**A search through crystals that contain tin for a wanted band gap**

To find the crystal among 11 crystals that contain tin whose band gap is 1.86 eV, within 0.10 eV, the candidates were calculated one by one with ABINIT 10.8.3 at the LDA level. The crystal structures used here had already been relaxed with PBEsol before these calculations were carried out. Since the mean atomic mass is already available for every candidate, it is given in the following table.

```
candidate     structure  mean atomic mass (u)
TiSiSn2O8          Cmm2                 36.78
Sn3N4             I-43d                 58.88
Ca2TiSnO6          I4/m                 34.27
ZnSnO3              R32                 46.42
GeSn           wurtzite                 95.67
GeSn               Imm2                 95.67
SnO2             P6_422                 50.24
BaAl2SnO6         I-42m                 40.60
LiInSn     half-Heusler                 80.16
SnC           rock salt                 65.36
Ba2ZrSnO6        P4/mmm                 58.06
```

Previous results for crystals that contain tin reveal a tendency for a higher mean atomic mass to accompany a smaller band gap, and the candidates were chosen with this in mind.

1. The first candidate is ZnSnO3, whose band gap comes out as 1.13 eV.
2. The value is below the target, so the search moves to a candidate with a lower mean atomic mass. This is Ca2TiSnO6, whose mean atomic mass is 34.27 u, and it gives 3.13 eV.
3. A straight line through the last two results puts the target at a mean atomic mass of about 41.99 u. Of the remaining candidates, BaAl2SnO6 comes closest with 40.60 u, and it gives 0.79 eV.
4. A linear estimate from the last two results places the target near a mean atomic mass of 37.71 u. Among the candidates left, TiSiSn2O8 is closest at 36.78 u, and its result is 1.89 eV.

As this falls within the allowed deviation from 1.86 eV, this crystal is the one that was sought, and the search stopped here.